# Selection from crystals that contain antimony by minimum direct gap

The minimum direct gap was to come to 1.0 eV, within 0.1 eV, for one of 11 crystals that contain antimony. The candidates were calculated singly with mBJ in VASP. The structures used here came from an earlier relaxation with PBEsol. For all candidates the mean atomic mass was known in advance:

\begin{tabular}{lr}
\hline
candidate & mean atomic mass (u) \\
\hline
Al2InSbP2 (I-4m2) & 58.7 \\
In6SbAsP4 (Cm) & 84.1 \\
K3Sb (P6\_3/mmc) & 59.8 \\
AlIn2Sb3 (Cm) & 103.7 \\
BaSb2O6 (P-31m) & 53.0 \\
SnSb2O6 (P-31m) & 50.9 \\
Ga3Sb2As (I-4m2) & 87.9 \\
SbAsO4 (I4\_1/a) & 43.4 \\
Al6SbAsP4 (Cm) & 40.2 \\
Ga6SbAsP4 (Cm) & 61.6 \\
BiSbTe3 (Cc) & 142.7 \\
\hline
\end{tabular}

The choice was guided by earlier results for crystals that contain antimony, in which a higher mean atomic mass mostly went with a smaller minimum direct gap.

The search began with SnSb2O6, which gave 2.2 eV.

This was too high, so a crystal with a higher mean atomic mass came next: In6SbAsP4, whose mean atomic mass was 84.1 u. It gave 0.9 eV.

This crystal met the target within the tolerance, so the search ended here.